# Selection of films with (010) faces by surface energy

Which of 9 films with (010) faces has a surface energy of 1.0 J/m², within 0.1 J/m²? The surface energy is calculated for one candidate at a time with PET-MAD-S 1.6+D3(BJ) in UPET. The mean nearest-neighbour distance of each candidate, known from earlier calculations, is listed below.

\begin{tabular}{lrrr}
\hline
candidate & crystal structure & film & mean nearest-neighbour distance (Å) \\
\hline
NaBiS2(010) & Fdd2 & 11.6 Å & 2.6575 \\
SiGeO4(010) & Cmmm & 9.2 Å & 1.7911 \\
BaGa2As2(010) & P2\_1/c & 20.2 Å & 2.6062 \\
LaAs2(010) & P2\_1/c & 10.2 Å & 2.6533 \\
In3Sb2P(010) & Imm2 & 6.7 Å & 2.6542 \\
Lu2YN3(010) & Immm & 4.8 Å & 2.2508 \\
Si2GeN4(010) & P2\_1/m & 7.4 Å & 1.6978 \\
Cd2HgTe2S(010) & Imm2 & 8.9 Å & 2.6464 \\
Sc2InN3(010) & Immm & 9.1 Å & 2.2201 \\
\hline
\end{tabular}

Among films with (010) faces, a larger mean nearest-neighbour distance has mostly gone with a lower surface energy in earlier results. The choice of candidates follows this rule.

The first calculation, of Lu2YN3(010), yields 1.5 J/m². The value is too high. BaGa2As2(010) is calculated next, because its mean nearest-neighbour distance of 2.6062 Å is larger. The result is 1.0 J/m². This crystal is therefore the one sought, and the search ends.